Goal: find the biaxial strain in the (0001) plane at which Al2SeS (P-6m2) has a density of 3.024 g/cm³, give or take 0.010 g/cm³. Method: PBE+D3(BJ) in VASP 6.6.1. For this check, the available settings are -3.6, -2.4, -1.2 and 0 %, so the answer has to come from one of those.

Starting at 0 % gives 2.993 g/cm³.
Stretching a crystal usually lowers its density. Given that the value is too low, -2.4 % is the sensible next setting, and it gives 3.105 g/cm³.
The last two runs, joined by a straight line, hit the target at roughly -0.7 %. -1.2 % is the nearest setting I can use, and it gives 3.047 g/cm³.
The target of 3.024 g/cm³ lies between the results for -1.2 % and 0 %, which are neighbouring settings, but neither result is within the tolerance. The closest is -1.2 %, with 3.047 g/cm³. A straight line between the two results reaches the target at about -0.7 %.

Here are all the runs described above, in the order they were made.

```
strain (%),density (g/cm³)
0,2.993
-2.4,3.105
-1.2,3.047
```